We want to find the pressure at which NiPd2PtSi4 (Pm) has a density of 8.640 g/cm³, give or take 0.010 g/cm³. To get there, we run PBEsol in VASP. Keep in mind that the choices are 0, 1.5, 3, 4.5 and 6 GPa. We can't do a run at any other setting.

First try: 0 GPa, which gives 8.594 g/cm³.

We know that pressure raises the density. With the current value too low, the sensible next step is 1.5 GPa, and that gives 8.666 g/cm³. The target of 8.640 g/cm³ lies between the results for 0 GPa and 1.5 GPa, which are neighbouring settings, but neither one is within the tolerance. The closer of the two is 1.5 GPa, at 8.666 g/cm³. A straight line between the two results would hit the target at about 1.0 GPa.